## Selecting a crystal by its elastic constant C33 from among crystals of space group P3m1 that contain silicon

The task is to find, among 9 crystals of space group P3m1 that contain silicon, a crystal with an elastic constant C33 of 269 GPa, within 10 GPa. Candidates are calculated one after another with PBEsol in VASP 6.6.1.

The following table gives the mean nearest-neighbour distance of the candidates, as obtained in earlier calculations.

| candidate | mean nearest-neighbour distance (Å) |
|---|---|
| Si5C | 2.12 |
| AlSiCN | 1.85 |
| TiMoSi | 2.54 |
| Si3SnC4 | 1.91 |
| Si2Sn | 2.47 |
| TaNbSi | 2.54 |
| Si3PbC4 | 1.91 |
| Mg4SiGeO8 | 1.81 |
| Si3GeC4 | 1.90 |

Since earlier results for crystals of space group P3m1 that contain silicon show that a larger mean nearest-neighbour distance mostly comes with a lower elastic constant C33, the candidates are chosen with this in mind.

We begin with Mg4SiGeO8, which gives 333 GPa. Since the value lies above the target, Si3PbC4 follows, with its larger mean nearest-neighbour distance of 1.91 Å. It yields 452 GPa. The calculation for Si3PbC4 does not follow the rule of thumb, since it moved away from the target. The mean nearest-neighbour distance alone is therefore not decisive, and the search continues. Since the value lies above the target, Si2Sn follows, with its larger mean nearest-neighbour distance of 2.47 Å. It yields 144 GPa. Too low. We move to a smaller mean nearest-neighbour distance and take Si5C, whose mean nearest-neighbour distance is 2.12 Å. The result is 266 GPa. This agrees with the target of 269 GPa within the tolerance, which identifies the crystal sought after four runs.